# Tuning the lattice parameter c of FeNi5Pt2 (P4/mmm) by share of Ni replaced by Pd

For FeNi5Pt2 (P4/mmm) I look for the share of Ni replaced by Pd that brings the lattice parameter c to 3.6105 Å within 0.0030 Å. The runs are PBEsol calculations done in VASP. Calculations can be done at 0, 5, 10 and 20 % and at no other settings.

At 20 % the result is 3.5471 Å. The first run used a setting at one end of the available range, and its result was too low. Only the settings on one side of it are left, so I run 5 % next. It gives 3.5947 Å. On a straight line through the last two runs the target lies at about 0.0 %, so I go to 0 %, the nearest setting on offer. It gives 3.6091 Å. With this value inside the tolerance, the search is complete after three runs.